Which of 13 crystals that contain tungsten has a density of 5.0 g/cm³, within 0.5 g/cm³? Candidates are calculated one at a time with r2SCAN in the unnamed code.

Candidates and their known mean atomic mass:

| candidate | mean atomic mass (u) |
|---|---|
| CrWN2 (P-3m1) | 66.0 |
| WMoSe6 (P4/mmm) | 94.2 |
| Al2W (P6_222) | 79.3 |
| WMoGe (P3m1) | 117.5 |
| NiAgW2 (Pmmm) | 133.6 |
| TaCo6W (P-6m2) | 89.8 |
| MgWS4 (P2/c) | 56.1 |
| TaW5Mo2 (I4/mmm) | 161.5 |
| TiV2WO10 (Pmn2_1) | 35.3 |
| Ta2WN3 (Amm2) | 98.0 |
| HfRuWC (P-6m2) | 118.9 |
| Nb2WCN2 (P3m1) | 68.3 |
| Li6WSiS8 (P-42m) | 31.9 |

For crystals that contain tungsten, past results show a higher mean atomic mass usually together with a higher density. Candidates are picked accordingly.

For Nb2WCN2, the first candidate, the calculated density is 10.5 g/cm³.

With the value too high, Li6WSiS8 comes next for its lower mean atomic mass of 31.9 u, and it gives 2.0 g/cm³.

The linear estimate from the last two results is a mean atomic mass of about 44.7 u. Of the crystals left, TiV2WO10, at 35.3 u, is nearest, and it gives 3.8 g/cm³.

Too low. Next is MgWS4, which has a higher mean atomic mass (56.1 u), giving 4.5 g/cm³.

Found it. This crystal meets the tolerance after four runs.